### Finding the pressure that gives Ba3ZrTi2O9 (Cmm2) a chosen lattice parameter a

This section finds the pressure at which Ba3ZrTi2O9 (Cmm2) has a lattice parameter a of 5.6922 Å, within 0.0050 Å. The runs use PW91 in SIESTA 5.4.2. The available runs are limited to 0, 2.5, 5, 7.5 and 10 GPa.

The first run, at 0 GPa, gives 5.7547 Å. The next run uses 2.5 GPa and gives 5.7293 Å. This choice follows from the last result, which was too high, and from the fact that pressure usually shortens the lattice parameters. A straight line through the last two runs reaches the target at about 6.2 GPa. The nearest setting available is 5 GPa. It gives 5.7053 Å. A linear estimate from the last two runs puts the target near 6.4 GPa. The closest available setting is 7.5 GPa, which gives 5.6826 Å. The search ends without a match. 5 GPa and 7.5 GPa are adjacent settings, and their results bracket 5.6922 Å. Neither is close enough. 7.5 GPa comes closest, at 5.6826 Å. Between the two, a straight line crosses 5.6922 Å at about 6.4 GPa.